The task is to find which of 11 crystals of space group P-3m1 has a volume per atom of 8.50 Å³, within 0.40 Å³. Single-candidate runs with PBEsol in VASP are used. Candidates and their known mean atomic mass:

```
candidate  mean atomic mass (u)
W2N                         127
SrMn2P2                      52
CaCu2S2                      46
Lu2MgH6                      42
Sr2H3I                       51
TiSi                         38
Mg2BeS3                      26
Rb                           85
Na2HfO3                      45
B2O                          13
Be2Sb3P                      69
```

In earlier results for crystals of space group P-3m1, mean atomic mass and volume per atom mostly rise together, with a higher mean atomic mass corresponding to a larger volume per atom. Candidates are chosen accordingly.

Be2Sb3P is taken first. Result: 19.20 Å³.

Since the result exceeds the target, the search turns to SrMn2P2, whose mean atomic mass is lower, at 52 u. Its result is 17.41 Å³.

The value is above the target. The next candidate, TiSi, has a lower mean atomic mass (38 u) and gives 14.67 Å³.

This is too high, so a crystal with a lower mean atomic mass is next: Mg2BeS3, with a mean atomic mass of 26 u. It gives 15.55 Å³.

With Mg2BeS3 the result moved away from the target. The dependence on mean atomic mass is only approximate, and further candidates are tried. Since the result exceeds the target, the search turns to B2O, whose mean atomic mass is lower, at 13 u. Its result is 8.45 Å³.

This meets the target within the tolerance, and the search among the crystals ends here.